## Choosing the biaxial strain in the (001) plane that gives B2AsN (P-4m2) a wanted density

This search concerns B2AsN (P-4m2) and its density. The target is 4.789 g/cm³, with a tolerance of 0.005 g/cm³. The setting to vary is the biaxial strain in the (001) plane, and the runs use SG4 in VASP. Calculations are available only at 0, +0.5, +1 and +1.5 %.

The first setting tried is 0 %. The calculation gives 4.901 g/cm³. The current value is too high. From physics, stretching a crystal usually lowers its density. The search therefore moves to +1 %. This run gives 4.827 g/cm³. The last two runs define a straight line. That line meets the target at about +1.51 %. The next run is at the nearest available setting, +1.5 %, and gives 4.792 g/cm³. That meets the target of 4.789 g/cm³. No further runs are needed.